**Finding the biaxial strain in the (0001) plane at which GeSb2Te2S2 (R3m) has the desired mean nearest-neighbour distance**

The question is at which biaxial strain in the (0001) plane the mean nearest-neighbour distance of GeSb2Te2S2 (R3m) reaches 2.8620 Å, within 0.0010 Å. I answered it with rev-vdW-DF2 calculations in VASP 6.6.1. We can run the calculations at 0, +1, +2 and +3 % and at no other setting.

The first run is at +1 % and gives 2.8431 Å. So far the value is too low. The next setting follows from the fact that stretching a crystal usually moves its atoms apart, which points to +3 %. Its result is 2.8624 Å. With this result inside the tolerance, the search is complete after two runs.